Goal: find, among 11 crystals that contain scandium, a crystal with an electronic permittivity of 4.34, within 0.10. We run PBEsol in VASP on one candidate at a time.

Here is the minimum direct gap of each candidate, from earlier calculations:

| candidate | structure | minimum direct gap (eV) |
|---|---|---|
| LuSc3N4 | P-43m | 2.3 |
| YScO3 | R32 | 4.4 |
| ScNiAs | half-Heusler | 1.3 |
| Sc4ZnCdO8 | F-43m | 3.0 |
| Sc2TiSiO7 | Cm | 4.2 |
| ScInN2 | P-4m2 | 1.9 |
| Lu2YScO6 | R3 | 4.1 |
| ScNbF8 | Amm2 | 4.2 |
| Sc3AlN4 | P-6m2 | 1.6 |
| Sc2AlGaO6 | P-6m2 | 3.3 |
| Sc2TiSnO7 | Cm | 4.2 |

In crystals that contain scandium, the trend from earlier results is that the electronic permittivity is mostly lower where the minimum direct gap is larger. We'll let that guide the choice.

Starting with Sc2TiSiO7, the result is 4.14. This is too low. A crystal with a smaller minimum direct gap is next. This is Lu2YScO6, with a minimum direct gap of 4.1 eV. It gives 4.20. Since the result is below the target, we pick Sc2AlGaO6 with its smaller minimum direct gap of 3.3 eV. That gives 4.30. So the search stops here: this crystal is the one, found after three runs.